# Determination of the biaxial strain in the (110) plane at which InAs (zinc blende) attains a given isotopically pure lattice thermal conductivity at 300 K

At what biaxial strain in the (110) plane does the isotopically pure lattice thermal conductivity at 300 K of InAs (zinc blende) come to 25.94 W/(m K)? A result within 0.08 W/(m K) is accepted, and each run is made with PET-MAD-S 1.6 in UPET 0.3.1. Calculations can be carried out at the following settings only: -1.5, -1, -0.5 and 0 %.

A first run is made at 0 %, and a value of 24.32 W/(m K) is obtained.

At the first setting, which lies at one end of those available, the value is too low. It follows that the next candidate is -1 %. This run gives 25.50 W/(m K).

Drawing a straight line through the two most recent results places the target at about -1.37 %. The calculation is carried out at -1.5 %, the setting closest to this, giving 25.89 W/(m K).

This is within the tolerance, and the search is ended.